Calculations with r2SCAN+rVV10 in the unnamed code are used to search 13 crystals that contain phosphorus for one with an effective electron mass of 0.431 mₑ, within 0.070 mₑ. Only one candidate is calculated at a time.

For each candidate, the minimum direct gap has been calculated previously. These values are collected in the table.

```
candidate     structure  minimum direct gap (eV)
Al2In4As5P         P3m1                      0.9
Al4SbAsP2         I-42m                      1.4
BP          zinc blende                      3.6
ScPbPCl2          P-6m2                      1.1
AlGa4In3P8           Pm                      1.6
Zn2SiSnP4           I-4                      1.7
PH2C8OF3            P-1                      1.6
AlInP2              R3m                      1.9
AgBP2S6              C2                      1.3
AgPN2             I-42d                      3.1
In3As2P            Imm2                      0.4
In6SbAs2P3         P31m                      0.3
Ga4SbAsP2         I-42m                      1.0
```

For crystals that contain phosphorus, earlier results indicate that the effective electron mass is mostly larger where the minimum direct gap is larger. This trend is used in choosing the next candidate. The first candidate chosen is AlInP2. Its effective electron mass is calculated as 0.355 mₑ. This is too low, so a crystal with a larger minimum direct gap is taken next: AgPN2, whose minimum direct gap is 3.1 eV. It gives 0.466 mₑ. The crystal sought has thus been found, after two runs.